# Finding a suitable density among crystals of four elements

We have 8 crystals of four elements and want one with a density of 3.570 g/cm³, within 0.100 g/cm³. The density is calculated for one candidate at a time, with PBE using the unnamed code.

We start from the mean atomic mass, which is known for all candidates. It is listed here:

| candidate | structure | mean atomic mass (u) |
|---|---|---|
| Zn2BeS2O | P6/mmm | 37 |
| KPd2Se2I | P4mm | 89 |
| GaBi2Sb3S | R3m | 126 |
| RbGaAsO4 | F-43m | 42 |
| HfSnTeS3 | P-6m2 | 87 |
| MgAlC2N2 | C2/m | 17 |
| Hg3PdBr3Cl2 | P4/mmm | 113 |
| CaZnC2N2 | R-3m | 26 |

In earlier results for crystals of four elements, the mean atomic mass and the density have mostly risen together, so that a higher mean atomic mass usually means a higher density. We follow this pattern when choosing the next candidate.

First we calculate Hg3PdBr3Cl2 and obtain 5.535 g/cm³. This is too high, so a crystal with a lower mean atomic mass comes next: RbGaAsO4, with 42 u. It gives 3.215 g/cm³. That is too low, so the next candidate should have a higher mean atomic mass: HfSnTeS3, at 87 u. It gives 3.943 g/cm³. After three runs, it is worth taking stock. The rule behind the search, together with the values computed so far, places the wanted mean atomic mass between 42 u and 87 u. None of the candidates left to try has a value in that interval, so the search stops at this point. Of the crystals computed, RbGaAsO4 came closest, at 3.215 g/cm³.